Setting the lattice parameter c of CaGeH2O4 (I-42d) by varying the pressure

We determine the pressure at which CaGeH2O4 (I-42d) has a lattice parameter c of 6.503 Å. The tolerance is 0.010 Å. Calculations use CHGNet 0.3.0 as implemented in the chgnet package. Calculations are available only at 0, 3, 6 and 9 GPa.

We begin with 0 GPa, which gives 6.547 Å. The result to date is too high. The next step follows from the fact that pressure usually shortens the lattice parameters. Setting 6 GPa gives 6.395 Å. The last two runs define a straight line. This line meets the target at about 1.7 GPa. We use 3 GPa, the nearest available setting, and obtain 6.472 Å. Between 0 GPa and 3 GPa, two neighbouring settings, the result passes the target of 6.503 Å. Both results lie outside the tolerance. With 6.472 Å, 3 GPa is the closer of the two. The target would be reached at roughly 1.8 GPa on a straight line.